At which pressure does the lattice parameter c of GeO2 (P3_221) come to 5.66 Å, within 0.01 Å? Calculations with PBEsol in VASP answer this. Results are available for 0, 1.5, 3 and 4.5 GPa, and nowhere in between.

First, at 0 GPa: 5.69 Å. It is known that pressure usually shortens the lattice parameters. With the current value too high, the next setting is 3 GPa, and it gives 5.63 Å. Following a straight line through the last two points, the target should be reached near 1.5 GPa. At 1.5 GPa, the closest available setting, the result is 5.66 Å. This is within the tolerance, so the search ends here.